Target: a Fermi velocity of 3.65 ×10⁵ m/s, within 0.02 ×10⁵ m/s, for TiTaRu2 (Heusler). Setting varied: pressure. Method: r2SCAN in VASP. No setting other than 0, 3, 6 and 12 GPa can be run.

Starting at 6 GPa, the value is 3.71 ×10⁵ m/s. This is too high, and a single run does not show which way to go. A second run at 12 GPa gives 3.87 ×10⁵ m/s. A straight line through the two latest results meets the target near 3.8 GPa, so the next run uses 3 GPa and gives 3.64 ×10⁵ m/s. This matches the target within the tolerance. The search ends here, after three runs.

Each run mentioned above appears in the table below, earliest first.

| pressure (GPa) | mean Fermi velocity (×10⁵ m/s) |
|---|---|
| 6 | 3.71 |
| 12 | 3.87 |
| 3 | 3.64 |